**Biaxial strain in the (001) plane required for a given mean nearest-neighbour distance of Be2C (antifluorite)**

Calculations with PBE in GPAW determine which biaxial strain in the (001) plane brings the mean nearest-neighbour distance of Be2C (antifluorite) to 1.873 Å, within 0.002 Å. For this search, runs are limited to -1.6, -0.8, 0, +0.8 and +1.6 %.

At +0.8 %, the first calculation yields 1.891 Å.

So far the result is too high. It is known that stretching a crystal usually moves its atoms apart. The next setting is therefore -0.8 %, and it yields 1.872 Å.

The result matches 1.873 Å within the tolerance. The search ends here.

By interpolation, the value would equal 1.873 Å exactly at about -0.716 %.